Which of 9 crystals that contain indium has an effective hole mass of 2.572 mₑ, within 0.100 mₑ? The effective hole mass is calculated with RPBE in SIESTA 5.4.2, one candidate at a time. Before these calculations, all structures had been relaxed with PBEsol. The following values of band gap come from earlier calculations on the candidates.

| candidate | structure | band gap (eV) |
|---|---|---|
| Y2ScAlIn4N8 | P3m1 | 1.05 |
| Y2Sc2InN5 | R3m | 0.62 |
| AlGa4InP6 | R3 | 1.50 |
| AlGaIn4P6 | P3m1 | 0.73 |
| Al3InO6 | Cm | 3.25 |
| Sc3InO6 | Cm | 3.64 |
| AlGaIn4As6 | Cm | 0.36 |
| MgAlInO4 | R3m | 2.74 |
| Sc2InBN4 | Cm | 0.97 |

Earlier data on crystals that contain indium show that the effective hole mass is mostly larger where the band gap is larger. This holds for crystals that contain indium and directs the search.

For Al3InO6, the first candidate, the effective hole mass comes out as 2.901 mₑ. With the value too high, the next candidate is MgAlInO4, with a smaller band gap (2.74 eV). It yields 2.634 mₑ. This crystal satisfies the target, and no further candidates are needed.